Searching crystals that contain niobium for a wanted formation energy

Calculations with MACE-MPA-0 in MACE, one candidate at a time, should find which of 14 crystals that contain niobium has a formation energy of −2.73 eV/atom within 0.10 eV/atom. Earlier calculations provide the following values of the mean nearest-neighbour distance for the candidates.

| candidate | structure | mean nearest-neighbour distance (Å) |
|---|---|---|
| NbAlSi2O8 | I-4m2 | 1.698 |
| Sr2TiNbO6 | P4/mmm | 2.146 |
| TiNbSn2O6 | P4/mmm | 2.150 |
| Nb4VN5 | P-6m2 | 2.195 |
| HfNb2CN2 | I4mm | 2.193 |
| Nb2SiAs | P6_3/mmc | 2.546 |
| TaNbVC3 | P3m1 | 2.178 |
| Nb4C3 | R-3m | 2.203 |
| NbMoN2 | P-3m1 | 2.201 |
| NbNiSi2Ge2 | F222 | 2.636 |
| NbCr2WN2 | P4mm | 2.083 |
| TaNbO4 | Pmn2_1 | 1.992 |
| La2TaNbO8 | C2 | 1.998 |
| Zr2Nb3C2N3 | Cm | 2.217 |

To choose among the candidates, the search uses what earlier results show for crystals that contain niobium, namely that a larger mean nearest-neighbour distance mostly comes with a higher formation energy. For Nb4VN5, the first candidate, the calculated formation energy is −1.02 eV/atom. The result lies above the target. We therefore turn to TaNbO4, whose mean nearest-neighbour distance of 1.992 Å is smaller, and obtain −2.69 eV/atom. With this result, the search has found the crystal it needs.